The question here is which of 11 crystals with the zinc-blende structure has a band gap of 1.4 eV, within 0.1 eV. I calculated the band gap for one candidate at a time with HSE06 in VASP.

Earlier calculations give the volume per atom for every candidate, as shown below.

```
candidate,volume per atom (Å³)
InP,25.67
ScN,14.47
AlSb,29.37
BAs,13.57
ZnS,19.90
TaSn,30.93
PbSe,40.23
BeTe,22.29
HgTe,35.41
MgSe,26.25
BP,11.53
```

Among crystals with the zinc-blende structure, a larger volume per atom has mostly gone with a smaller band gap in earlier results. This guided the choice of candidates.

I began with BP, which gave 2.0 eV. As the result was above the target, the next candidate needed a larger volume per atom. ScN, with 14.47 Å³, gave 3.6 eV. Contrary to the rule, ScN took the value further from the target, which shows that the volume per atom alone does not decide. With the result too high, a larger volume per atom was called for, and TaSn (30.93 Å³) came next, giving 0.0 eV. I estimated the required volume per atom at about 24.53 Å³ with a straight line through the last two points. InP, at 25.67 Å³, was the closest match left and gave 1.4 eV. This crystal is the one that was sought, and the search ended after four runs.